The aim is to find the pressure at which the band gap of VBO4 (I-4) reaches 5.032 eV, within 0.010 eV. This is determined from G0W0@PBEsol calculations in VASP. All structures had previously been relaxed with r2SCAN. Results can be obtained for 0, 2, 4 and 6 GPa, and for no setting in between or beyond.

The initial run is at 2 GPa. It gives 5.294 eV.

Too high so far. To find out which way to go, a second run is made at 4 GPa, with the result 5.151 eV.

Fitting a straight line to the last two results puts the target near 5.7 GPa. The run is made at 6 GPa, the nearest available setting, giving 5.026 eV.

This is within the tolerance, and the search ends here.